The task is to find the strain along [001] under uniaxial stress at which the density of ZrO2 (Pca2_1) reaches 5.92 g/cm³, within 0.01 g/cm³. This is determined by calculations with rigid-ion Morse in LAMMPS. Only the settings -1.6, -0.8, 0, +0.8 and +1.6 % can be run.

The first run, at 0 %, gives 5.98 g/cm³.

The current result is too high. Since stretching a crystal usually lowers its density, the next run uses +1.6 %, on the side this indicates. It gives 5.92 g/cm³.

The deviation from the target is within the tolerance, which ends the search.